For W5Te8 (C2/m), the strain along [001] under uniaxial stress was varied to bring the transverse strain to -0.17 %, within 0.04 %. Each run was a PET-OMat-S calculation in UPET 0.3.1. The only settings at which runs could be carried out were -1.5, -0.75, +0.75 and +1.5 %.

A first run was made at -1.5 %. It gave 0.38 %.

At this point the value was too high. From physics, a crystal that is stretched in one direction usually shrinks across it. Following this, -0.75 % was run next and gave 0.19 %.

The last two runs, joined by a straight line, pointed to about +0.67 %. Since the nearest available setting was +0.75 %, the run was made there. It gave -0.18 %.

The result was within the tolerance, and the search ended here after three runs.